The target for Zr2N2O (I4/mmm) is a mean nearest-neighbour distance of 2.0092 Å, within 0.0008 Å. The setting to find is the pressure, and LDA calculations in CP2K are used for it. Calculations can be done at 0, 1.5, 3 and 4.5 GPa and at no other setting.

At 0 GPa, the result is 2.0202 Å.

The value so far is too high. Since pressure usually brings the atoms closer together, the next setting to try is 3 GPa. It gives 2.0094 Å.

That is within the tolerance, so the search stops here.